Determination of the thickness of a film with (001) faces at which Cs2Se (Pnma) reaches a target mean nearest-neighbour distance

Objective: find the thickness of a film with (001) faces at which the mean nearest-neighbour distance of Cs2Se (Pnma) reaches 3.46 Å within 0.01 Å. Each run is an r2SCAN calculation in VASP. Runs are available only at the following settings: 5.3, 10.7, 16 and 21.4 Å.

At 21.4 Å, the calculated value is 3.55 Å. The initial run, at the outermost available setting, gave a value that is too high. One side of the range is left. 16 Å is tried next and yields 3.53 Å. Moving further in the same direction, to 5.3 Å, gives 3.46 Å. This is within the tolerance, and the search ends.